### Finding a chosen maximum zone-centre phonon frequency without LO shift in one of the crystals that contain sulfur

Search over 15 crystals that contain sulfur. Target maximum zone-centre phonon frequency without LO shift: 346.2 cm⁻¹ within 7.0 cm⁻¹. Each candidate is a separate PBEsol calculation in the unnamed plane-wave code.

The mean nearest-neighbour distance of each candidate is known from earlier calculations. The table below lists them.

```
candidate           mean nearest-neighbour distance (Å)
LaSc2S4Cl (P4/mmm)                                2.527
MgCd2SeS2 (Imm2)                                  2.489
Cd6SeS5 (P-4m2)                                   2.533
In4SeS3 (Pm)                                      2.542
Pb4TeSe2S (P3m1)                                  2.922
MgCd2HgS4 (I-42m)                                 2.477
Ta2S5 (Cmmm)                                      2.370
W2MoS9 (Cmmm)                                     2.320
CdCu2PbTeS3 (Cm)                                  2.380
Zn3CdSe2S2 (P3m1)                                 2.381
TaS (NiAs type)                                   2.496
NaNbSO2 (P4/mmm)                                  2.224
IrS2 (Pa-3)                                       2.340
Nb2SeS (P-6m2)                                    2.524
Cd2SeS (I-42d)                                    2.552
```

For crystals that contain sulfur, earlier results link mean nearest-neighbour distance and maximum zone-centre phonon frequency without LO shift. A larger mean nearest-neighbour distance mostly means a lower maximum zone-centre phonon frequency without LO shift. The next candidate is chosen on that basis.

1. Candidate 1 is IrS2. The calculated maximum zone-centre phonon frequency without LO shift is 414.2 cm⁻¹.
2. That is too high. Next comes a crystal with a larger mean nearest-neighbour distance: MgCd2SeS2, at 2.489 Å. It gives 336.1 cm⁻¹.
3. Linear estimate: mean nearest-neighbour distance about 2.470 Å. Closest left: MgCd2HgS4, at 2.477 Å. Value: 342.4 cm⁻¹.

The target was 346.2 cm⁻¹. This crystal meets it. No further candidates are needed.